Question: which of these 12 crystals of space group C2/c reaches a band gap of 1.34 eV, within 0.20 eV? We answer it with PBEsol in the unnamed code, one candidate per run.

For every candidate, the mean atomic mass is known in advance. Here it is.

```
candidate  mean atomic mass (u)
LaNbO4                     49.3
Nb2O5                      38.0
P3N5                       20.4
OsO4                       50.8
BaS2                       67.2
SbO2                       51.3
Rb                         85.5
CaC2                       21.4
K2CO3                      23.0
V2O5                       26.0
SiO2                       20.0
Ga                         69.7
```

We use a trend from earlier results. In crystals of space group C2/c, a higher mean atomic mass usually comes with a smaller band gap.

For SiO2, the first candidate, the band gap is 5.70 eV. Too high. We move to a higher mean atomic mass and choose Rb, whose mean atomic mass is 85.5 u. The result is 0.00 eV. A straight line through the last two results puts the target at a mean atomic mass of about 70.1 u. Of the crystals left, Ga comes nearest, with 69.7 u. It gives 0.00 eV. This is too low. So we pick a crystal with a lower mean atomic mass: SbO2, with 51.3 u. It gives 2.27 eV. The value is above the target. So the next crystal should have a higher mean atomic mass. BaS2 has 67.2 u, and it gives 1.41 eV. The search ends here, after five runs. This is the crystal we looked for.